This record asks which of 11 crystals of space group Pm-3m that contain carbon has a formation energy of -0.872 eV/atom, to within 0.010 eV/atom. The formation energy is calculated for one candidate at a time with SCAN in VASP. Values of volume per atom from earlier calculations are listed for every candidate below.

```
candidate  volume per atom (Å³)
Nb4CN3                     11.1
Lu3TlC                     21.0
Lu3AlC                     20.8
Sc3InC                     18.6
Sc3CdC                     18.7
Hf4CN3                     11.6
Ta4CN3                     10.6
Sc3GaC                     17.9
Lu3InC                     21.2
V4CN3                       8.7
Sc3AlC                     18.3
```

For crystals of space group Pm-3m that contain carbon, earlier results link a larger volume per atom to a higher formation energy in most cases, so candidates were chosen with this in mind.

A first calculation for Lu3InC returns -0.724 eV/atom.

With the result too high, the next choice is Sc3CdC, which has a smaller volume per atom (18.7 Å³). The calculation gives -0.628 eV/atom.

Against expectation, Sc3CdC took the result away from the target. Clearly more than volume per atom is involved. The search proceeds with the remaining candidates. As the result exceeds the target, the next candidate has a smaller volume per atom. Sc3GaC (17.9 Å³) yields -0.799 eV/atom.

To bring the value down, a candidate with a smaller volume per atom is needed. Nb4CN3, whose volume per atom is 11.1 Å³, gives -0.881 eV/atom.

As this is close enough to the target of -0.872 eV/atom, no further crystals were examined.